Let me now determine at which thickness of a film with (010) faces the density of states near the Fermi level of WMoO4 (Cmmm) equals 0.401 states/eV per atom to within 0.020 states/eV per atom. I calculate it with PBEsol, running GPAW. I can only run the calculation at 3.5, 7, 10.5 and 14 Å, so I will restrict the search to these settings.

My first calculation is at 14 Å. It gives 0.345 states/eV per atom.

Since the first run sat at the edge of the range and fell short, I can only move in one direction. I take 10.5 Å and obtain 0.370 states/eV per atom.

That moved in the right direction, though not far enough. The next run is at 3.5 Å, further on, and gives 0.670 states/eV per atom.

One result at 3.5 Å and one at 10.5 Å enclose the target. The run at 7 Å, between the two, gives 0.412 states/eV per atom.

This is close enough to the target of 0.401 states/eV per atom, and the search ends after four runs.